Using PBE in CP2K, we seek the thickness of a film with (001) faces for which the surface energy of Ti2N (I4_1/amd) comes to 1.932 J/m², allowing a tolerance of 0.002 J/m². Because the runs could be performed only at 4.4, 6.6, 8.8 and 11 Å, the search for the wanted value is restricted to these settings.

The search opens with a run at 11 Å, which gives 1.939 J/m².

With the first run at a limit of the range and its value too high, the search could move in one direction only. It turned next to 8.8 Å, and the result was 1.933 J/m². The result falls within the tolerance, which ends the search after two runs.